This section searches for the strain along [001] under uniaxial stress that gives MgSiSnO5 (Amm2) a band gap of 1.94 eV, within 0.01 eV, using PBE in the unnamed code. Calculations are available only at the following settings: 0, +0.8, +1.6 and +2.4 %.

The search begins with a run at 0 %, which gives 2.17 eV. With the first result too high and the first setting already at the edge of the range, there is only one direction left to search. Running +1.6 % next gives 2.02 eV.

A straight line through the last two runs reaches the target at about +2.45 %. The nearest setting available is +2.4 %, which gives 1.94 eV. Since this is close enough to 1.94 eV, within the tolerance, no further runs are needed. The search took three runs in total.